The aim is to find the strain along [100] under uniaxial stress at which La2CoO4 (I4/mmm) has a transverse strain of 0.72 %, to within 0.07 %. I use PBE in Quantum ESPRESSO. Available settings: -2, -1, +1 and +2 %. Calculations at other settings are not possible.

At +1 %, the result is -0.35 %. The value so far is too low. Since a crystal that is stretched in one direction usually shrinks across it, I moved to -1 %, which gives 0.35 %. From a straight line through the last two points, the target lies at roughly -2.1 %. I use -2 % and get 0.68 %. It matches the target of 0.72 % within the tolerance. Search complete.